**Selection of a crystal by band gap from crystals that contain arsenic**

Among 12 crystals that contain arsenic, a crystal with a band gap of 0.4 eV, within 0.1 eV, was sought by calculating the band gap of one candidate after another with mBJ in VASP. The crystal structures used in these calculations had previously been relaxed with r2SCAN. The candidates are listed below together with their known mean atomic masses.

```
candidate,structure,mean atomic mass (u)
GaAl3As4,P-43m,56
CdPbAs2,I-42d,117
MgZnSn2As4,Ama2,78
BeAl2SiAs4,I-42m,49
CaAgAs,P6_3/mmc,74
In3SbAsP,Cm,95
Al8Sb6AsP,Amm2,66
GaInAs2,P3m1,84
LaAl2AsO6,R32,36
B3As2P,Imm2,36
Mg2GeSnAs2P2,C2,56
Mg2GeSnAsP3,P1,51
```

In earlier results for crystals that contain arsenic, the band gap mostly falls as the mean atomic mass rises, and this relation guided which candidate came next. Starting with LaAl2AsO6, the calculation gives a band gap of 1.7 eV. Since the value exceeds the target, the next candidate is CaAgAs, whose mean atomic mass is higher at 74 u. Its result is 0.4 eV. This crystal is therefore the one that was sought, and the search ended there.